The thickness of a film with (100) faces is varied until the ionisation energy of ZnGeN2 (Pna2_1) equals 5.751 eV to within 0.007 eV. Each run is a calculation with LDA in GPAW 26.7.0. Runs can be carried out at 5.4, 8.1, 10.8 and 13.5 Å only.

A first calculation is carried out at 8.1 Å. It gives 5.764 eV. This is too high. Since a single run does not show in which direction to move, a second run is made at 10.8 Å, giving 5.747 eV. As this lies within the tolerance, the search terminates here.